**Tuning the maximum zone-centre vibration frequency of ZnCd4S5 (Cm) by share of S replaced by Se**

Question: at which share of S replaced by Se does the maximum zone-centre vibration frequency of ZnCd4S5 (Cm) reach 288 cm⁻¹, within 5 cm⁻¹? The answer is obtained from PET-OMAD-S calculations in UPET. Calculations are available only at 0, 20, 60, 80 and 100 %.

An initial calculation at 0 % gives 308 cm⁻¹. Run 1 was placed at a boundary setting and returned a value above the target. All remaining candidates lie on one side of it. The next run, at 60 %, returned 285 cm⁻¹. This is within the tolerance of the target, and the search ends.